Here we search for the thickness of a film with (001) faces that brings the mean nearest-neighbour distance of GdN (rock salt) to 2.41 Å, to within 0.01 Å. Each trial is a calculation with SevenNet-l3i5 in SevenNet. Only 5, 10, 15 and 19.9 Å are available as settings for the runs, and any answer must be chosen from among them.

The first run is made at 19.9 Å and gives a value of 2.43 Å. Since the first run sat at the edge of the available settings and its value was too high, all remaining candidates lie on one side. Of these, 10 Å comes next, and it gives 2.38 Å.

With the target enclosed by the results at 10 Å and 19.9 Å, we calculate at 15 Å in between and obtain 2.41 Å. We have found the setting we were looking for: 15 Å gives 2.41 Å, which meets the target of 2.41 Å after three runs.

The following table sums up each run discussed so far, starting with the earliest.

```json
[
  {"thickness (Å)": 19.9, "mean nearest-neighbour distance (Å)": 2.43},
  {"thickness (Å)": 10, "mean nearest-neighbour distance (Å)": 2.38},
  {"thickness (Å)": 15, "mean nearest-neighbour distance (Å)": 2.41}
]
```